For BaTiO3 (P6_3/mmc), we search for the biaxial strain in the (0001) plane that gives a mean nearest-neighbour distance of 2.150 Å within 0.001 Å. The runs use PBE in Quantum ESPRESSO. Calculations are available only at -3, -2, -1 and 0 %.

The first run, at 0 %, gives 2.159 Å. Because stretching a crystal usually moves its atoms apart, a result that is too high points to −1 %. That setting gives 2.150 Å. This is within the tolerance of the target, so the search stops.